Which of 16 crystals of four elements has a shear modulus of 63 GPa, within 4 GPa? The shear modulus is calculated with SevenNet-l3i5 in SevenNet for one candidate at a time. The formation energy of every candidate is known from previous calculations and is collected in the following table.

| candidate | formation energy (eV/atom) |
|---|---|
| Sb4PClO4 (C2/m) | −0.9134 |
| Hf2CoNi3Si4 (C222) | −0.7713 |
| Mn2AgPdAs2 (P-4m2) | −0.0842 |
| Ba2ZrHfO6 (P4/mmm) | −3.3062 |
| TiNb2CN2 (P3m1) | −1.0226 |
| MgGa2Se2S2 (C2) | −0.8447 |
| TiVMnFe (P4mm) | −0.3612 |
| ZrSi2Ge2C (Imm2) | −0.0159 |
| Y4ZrHf3O14 (R-3m) | −3.5214 |
| Co2ReWP2 (Pmn2_1) | −0.4537 |
| Hf2Ti2VN5 (Imm2) | −1.6116 |
| In2NiPdSn4 (P-3m1) | −0.2142 |
| Zr2HfVN4 (Pmm2) | −1.5126 |
| ScAlIn2O6 (R-3) | −2.3231 |
| LiAl4Cu3O8 (C2) | −2.1068 |
| Sr2HfPbO6 (P4/mmm) | −2.4876 |

Among crystals of four elements, a higher formation energy has mostly gone together with a lower shear modulus in earlier results, and the choice of candidates follows this trend.

First, TiVMnFe is calculated. Its shear modulus comes out as 37 GPa. Too low a result calls for a lower formation energy. The choice falls on TiNb2CN2, whose formation energy is −1.0226 eV/atom, and it gives 119 GPa. A straight line through the last two results puts the target at a formation energy of about −0.5709 eV/atom. Among the crystals left, Co2ReWP2 comes nearest, with −0.4537 eV/atom, and it gives 61 GPa. The value matches 63 GPa within the tolerance, so this is the crystal sought.